## Search over the share of Hg replaced by Mg for a specified band gap in Hg2GeSe4 (I-4)

The aim here is to find the share of Hg replaced by Mg at which Hg2GeSe4 (I-4) has a band gap of 0.93 eV, within 0.05 eV, using PBE calculations in VASP. Only the settings 0, 25, 50, 75 and 100 % are available for runs in this workflow.

We start at 25 %, which gives 0.52 eV. This is too low, and one run does not show which way to go, so a second run is made at 75 %. It gives 0.94 eV. The result is close enough to 0.93 eV, and the search stops here after two runs.